For Si2GeO6 (C2), we searched for the strain along [001] under uniaxial stress yielding a uniaxial stress of -0.6 GPa within 0.1 GPa, with each run calculated at the PBE level in VASP. Runs can be carried out only at -1.5, -0.75, +0.75 and +1.5 %, with no intermediate settings.

At +0.75 %, the initial run returns 0.6 GPa. It is known that more stretching needs more tensile stress. As the value reached so far is too high, the search moves to the side this points to, where -1.5 % gives -1.3 GPa.

A straight line through the last two runs reaches the target at about -0.67 %. The nearest available setting is -0.75 %, which gives -0.6 GPa. This agrees with the target of -0.6 GPa within the tolerance, and the search therefore ends here.